The task is to find the biaxial strain in its plane that brings the electron affinity of PbO (single layer) to 2.02 eV within 0.01 eV. To this end, calculations were performed with PBE in ABINIT. Only the settings 0, +0.75, +1.5 and +3 % are open to calculation in the present work.

The initial run was made at +3 % and produced 2.21 eV.

The first run used the setting at one end of the range, and its value came out too high. That leaves only the settings on one side, so +1.5 % is tried next. It gives 2.13 eV.

A straight line through the last two runs reaches the target at about -0.56 %. The nearest available setting is 0 %, which gave 2.02 eV.

The result is within the tolerance, so no further runs are required.

The following table records each of these runs in the sequence in which it was performed.

```
strain (%)	electron affinity (eV)
3	2.21
1.5	2.13
0	2.02
```